TiPtTe4 (P2/m): pressure required for a target maximum atomic spin moment

At which pressure does the maximum atomic spin moment of TiPtTe4 (P2/m) come to 0.155 μB, within 0.004 μB? This is determined with PBE+D3(BJ) in VASP. Runs exist for 0, 2, 4 and 6 GPa and for no other setting.

A first run at 0 GPa gives 0.177 μB.

The value from the first run, made at an extreme setting, exceeds the target. The search therefore moves to the settings on one side, starting with 2 GPa, which gives 0.154 μB.

This lies within tolerance, so the search stops after two runs.